The question is which of 10 crystals that contain magnesium has a formation energy of −0.61 eV/atom, within 0.07 eV/atom. The formation energy is calculated with PBE+D3(BJ) in Quantum ESPRESSO, one candidate at a time. Earlier calculations supply the mean nearest-neighbour distance of the candidates, which the table below collects.

```json
[
  {"candidate": "Mg2AsI", "structure": "R3m", "mean nearest-neighbour distance (Å)": 2.6035},
  {"candidate": "MgIn3", "structure": "P4/mmm", "mean nearest-neighbour distance (Å)": 3.1707},
  {"candidate": "MgHgCl4", "structure": "P-4m2", "mean nearest-neighbour distance (Å)": 2.4490},
  {"candidate": "Mg2SbI", "structure": "R3m", "mean nearest-neighbour distance (Å)": 2.7607},
  {"candidate": "Na2MgF4", "structure": "I4/mmm", "mean nearest-neighbour distance (Å)": 2.0249},
  {"candidate": "Mg3Sb2", "structure": "P-3m1", "mean nearest-neighbour distance (Å)": 2.8575},
  {"candidate": "MgIn3", "structure": "I4/mmm", "mean nearest-neighbour distance (Å)": 3.2015},
  {"candidate": "MgCdTe2", "structure": "P-4m2", "mean nearest-neighbour distance (Å)": 2.7879},
  {"candidate": "MgCdI2Br2", "structure": "Pmm2", "mean nearest-neighbour distance (Å)": 2.6507},
  {"candidate": "MgSnO2", "structure": "P4mm", "mean nearest-neighbour distance (Å)": 2.0567}
]
```

Among crystals that contain magnesium, a larger mean nearest-neighbour distance has mostly come with a higher formation energy in earlier results, which guides the selection.

Starting with Na2MgF4, the result is −3.09 eV/atom. Since the result is too low, MgIn3 (P4/mmm) is taken next, with its larger mean nearest-neighbour distance of 3.1707 Å. It gives −0.05 eV/atom. Drawn through the last two results, a straight line meets the target at a mean nearest-neighbour distance of about 2.9596 Å. Nearest among those left is Mg3Sb2, at 2.8575 Å. It yields −0.37 eV/atom. A straight line through the two latest results suggests a mean nearest-neighbour distance near 2.6226 Å. The remaining crystal closest to it is Mg2AsI (2.6035 Å), with a result of −0.66 eV/atom. This crystal matches the target, and the search ends here.